Among 11 crystals of three elements, one with a minimum direct gap of 0.90 eV ± 0.10 eV is sought. Each candidate is calculated in turn, using LDA in CP2K. Earlier calculations give the following values of mean nearest-neighbour distance for the candidates.

| candidate | structure | mean nearest-neighbour distance (Å) |
|---|---|---|
| Al8Se7S | Pm | 2.407 |
| Cd2TeS | Cm | 2.582 |
| Al2InAs3 | P3m1 | 2.461 |
| Bi2Te2Se | R3m | 3.006 |
| GaAlN2 | Pm | 1.890 |
| Pb5Te4S | C2/m | 3.093 |
| In2HgTe4 | I-4 | 2.795 |
| LaYO3 | P3m1 | 2.291 |
| Ga4N3F3 | C2 | 1.940 |
| ScInN2 | P3m1 | 2.095 |
| Zn4HgTe5 | R3m | 2.625 |

Guide for the choice: in earlier results on crystals of three elements, those with a larger mean nearest-neighbour distance mostly had a smaller minimum direct gap.

First candidate: Bi2Te2Se. Its minimum direct gap is 0.24 eV.

That is too low. Next comes a crystal with a smaller mean nearest-neighbour distance: In2HgTe4, at 2.795 Å. It gives 0.51 eV.

By a linear estimate from the last two results, the target lies at about 2.490 Å in mean nearest-neighbour distance. Next is Al2InAs3 (2.461 Å): 0.86 eV.

This crystal is the one sought. Search complete.